## Search for the biaxial strain in the (010) plane that sets the minimum direct gap of Y2SiGeO7 (Cm)

We determine, with PBE calculations in VASP 6.6.1, the biaxial strain in the (010) plane that brings the minimum direct gap of Y2SiGeO7 (Cm) to 4.419 eV within 0.006 eV. The available settings are limited to -1.5, -0.75, 0, +0.75 and +1.5 %.

We start at -0.75 %, which gives 4.433 eV. This is too high, and one run does not show in which direction to go, so a second run is made at 0 %. It gives 4.403 eV. Since 4.419 eV falls between the results for the neighbouring settings -0.75 % and 0 %, and neither result is within the tolerance, no setting is accepted. The closest is -0.75 %, with 4.433 eV. A straight line through both results meets the target at about -0.40 %.